For 8 crystals of the CsCl type that contain copper, the question is which one has a bulk modulus of 112.86 GPa, give or take 3.00 GPa. The bulk modulus of each candidate is calculated in turn with PET-OMat-S in UPET 0.3.1. Listed below is the formation energy of the candidates, as found in earlier calculations.

```
candidate  formation energy (eV/atom)
ZnCu                            −0.09
TaCu                             0.19
HfCu                            −0.10
ZrCu                            −0.12
ScCu                            −0.27
CuRu                             0.44
TiCu                            −0.05
CuRh                             0.16
```

Among crystals of the CsCl type that contain copper, a higher formation energy has mostly gone with a higher bulk modulus in earlier results, and the search uses this as a guide. For CuRh, the first candidate, the result is 173.16 GPa. That is too high, so a crystal with a lower formation energy comes next: ZrCu, with −0.12 eV/atom. It gives 114.25 GPa. This crystal is the one that was looked for, found after two runs.